## Finding the pressure that gives BN (zinc blende) a target width of the top valence band

At which pressure does the width of the top valence band of BN (zinc blende) reach 7.19 eV, within 0.03 eV? We answer this with r2SCAN calculations in the unnamed plane-wave code. Keep in mind that runs are possible only at -2, -1, 0, 0.9, 4.5, 9, 15, 22.5 and 30 GPa.

The starting run at 0 GPa comes out at 6.70 eV. That is too low, and from a single run we cannot tell which way to go. A second run at -1 GPa gives 6.68 eV.

Fitting a straight line through the last two results gives about 24.50 GPa. The next run is at 22.5 GPa, as close as we can get, and it gives 7.08 eV. A linear estimate from the last two runs puts the target near 28.96 GPa. We run at 30 GPa, the closest available setting, and get 7.20 eV. Since this lies within the tolerance, we stop here.